## Ru (hcp): finding the biaxial strain in the (0001) plane that gives the wanted volume per atom

We want the volume per atom of Ru (hcp) to be 13.37 Å³, give or take 0.03 Å³. The setting we change is the biaxial strain in the (0001) plane. Each run is an EAM calculation in LAMMPS. Only a fixed set of settings can be run: -1.6, -0.8, 0, +0.8 and +1.6 %.

At 0 %, the first run gives 13.58 Å³.

The last value was too high. Since stretching a crystal usually gives it more volume, the right move is toward -1.6 %. The result there is 13.38 Å³. This is close enough to the target of 13.37 Å³, and we stop after two runs.